We want the minimum direct gap of Ga3AsP2 (P3m1) to come to 1.135 eV, give or take 0.006 eV, and we look for the shear strain between [11-20] and [0001] that does this. Each run is an LDA calculation in CP2K. Our choice is restricted to 0, +1.5, +3 and +4.5 %, because these are the only settings at which a run can be done.

Our first calculation is at 0 %. It gives 1.153 eV. With the first run at one end of the range giving too high a value, the search can only continue toward the other end. The next step is +3 %, which yields 1.095 eV. From the last two runs, a straight line suggests +0.9 %. We take the nearest available setting, +1.5 %, and obtain 1.135 eV. This is close enough to 1.135 eV, so the search is complete after three runs.